Using WC in SIESTA, I searched 11 crystals that contain silicon for a formation energy of −0.68 eV/atom, within 0.06 eV/atom, one calculation at a time. I started from earlier calculations, which provide the volume per atom of every candidate, as listed below.

| candidate | structure | volume per atom (Å³) |
|---|---|---|
| MgSi2 | CdI2 type | 19.38 |
| CaSi | Cmcm | 23.11 |
| NiPtSi2 | Pmn2_1 | 13.61 |
| TiSi | I-4m2 | 15.62 |
| ScVSiGe | Pm | 15.78 |
| Hf3Si3N8 | Pm | 13.37 |
| Nb6AlSiC4 | P-6m2 | 13.09 |
| MgSiO3 | R32 | 8.84 |
| SiC | P3m1 | 10.49 |
| Si4Sn | R3m | 22.94 |
| NiPdSiGe | Pm | 14.07 |

Earlier results offer a useful hint for crystals that contain silicon. Those with a larger volume per atom mostly also have a higher formation energy, so I chose with that in mind. I started with MgSi2, which gives 0.04 eV/atom. The result is above the target, so I picked TiSi, whose volume per atom is smaller at 15.62 Å³. It gives −0.34 eV/atom. Fitting a straight line to the last two results suggests a volume per atom of about 12.26 Å³. The nearest remaining candidate, Nb6AlSiC4 with 13.09 Å³, gives −0.66 eV/atom. This is the crystal I was looking for, and the search ends after three runs.